The pressure of C (diamond) should come to -10.5 GPa, within 0.5 GPa. The uniaxial strain along z that achieves this is sought with r2SCAN in the unnamed plane-wave code. The available settings are +0.5, +1, +1.5, +2, +2.5 and +3 %, and nothing in between can be run.

The first run, at +3 %, gives -12.6 GPa. Current value: too low. It is known that stretching a crystal lowers the pressure in it. Accordingly, +2.5 % comes next and gives -10.6 GPa. That is within the tolerance of the target, so the search ends.